Locating a crystal with a chosen shear modulus among crystals of four elements

Among 11 crystals of four elements, we seek one whose shear modulus equals 22.81 GPa within 2.00 GPa. The shear modulus is computed with MACE-MPA-0+D3(BJ) in MACE, for a single candidate per run. The table below lists the mean nearest-neighbour distance of each candidate, known from earlier calculations.

| candidate | structure | mean nearest-neighbour distance (Å) |
|---|---|---|
| Li4Ga3InSe8 | R3m | 2.409 |
| ZrHf2Se4S2 | Cm | 2.592 |
| Al4In2WO12 | P1 | 1.899 |
| Bi2Sb2Te5Se | R3m | 3.041 |
| Ga3In3Sb4As2 | Cm | 2.606 |
| Hf2SiSnO8 | I-4m2 | 1.847 |
| ScZnGaO4 | Imma | 2.021 |
| YScInN3 | P3m1 | 2.321 |
| La4Sc3InO12 | P-1 | 2.157 |
| CaMgPI | R3m | 2.783 |
| Sc2GaInO6 | Cm | 1.953 |

The choice is guided by earlier results for crystals of four elements. In those, crystals with a larger mean nearest-neighbour distance mostly show a lower shear modulus.

Run 1: La4Sc3InO12, which gives 75.54 GPa.

Too high. The next candidate should have a larger mean nearest-neighbour distance, so we take CaMgPI, whose mean nearest-neighbour distance is 2.783 Å. Result: 21.93 GPa.

This crystal is therefore the one we were looking for, and the search ends after two runs.